The density of Sn (I4_1/amd) depends on the biaxial strain in the (100) plane. Target: 7.169 g/cm³, tolerance 0.007 g/cm³. Each run is an HSE06 calculation in the unnamed code. Runs are possible at -0.8, 0, +0.8 and +1.6 % only.

We begin at 0 % and get 7.208 g/cm³. The last result was too high. The next step follows because stretching a crystal usually lowers its density. It is +1.6 %, which gives 7.147 g/cm³. A linear estimate puts the target near +1.02 %. The run at +0.8 %, the nearest available, gives 7.171 g/cm³. The result is close enough to 7.169 g/cm³. The search ends here, after three runs.

Run log, in chronological order:

| strain (%) | density (g/cm³) |
|---|---|
| 0 | 7.208 |
| 1.6 | 7.147 |
| 0.8 | 7.171 |